## Biaxial strain in the (001) plane as a handle on the strain normal to the plane of NaVO3 (C2/c)

The question is at which biaxial strain in the (001) plane the strain normal to the plane of NaVO3 (C2/c) reaches -0.66 %, within 0.10 %. I answered it with PBE calculations in SIESTA 5.4.2. For reference, the setup only allows runs at -2, -1, +1 and +2 %.

The first setting tried is -1 %, which gives 0.44 %. The value so far is too high. Since a crystal that is stretched in a plane usually gets thinner across it, the next setting to try is +1 %, which gave -0.47 %.

The value moved towards the target without reaching it, so +2 %, further along, is next. It comes out at -0.96 %. That's where the search stops, with no setting inside the tolerance. The target, -0.66 %, lies between what +1 % and +2 % give, and those two are neighbours. +1 % is the closer of the pair at -0.47 %, and linear interpolation puts the crossing near +1.4 %.

Here are all the runs described above, in the order I ran them:

| strain (%) | normal strain (%) |
|---|---|
| -1 | 0.44 |
| 1 | -0.47 |
| 2 | -0.96 |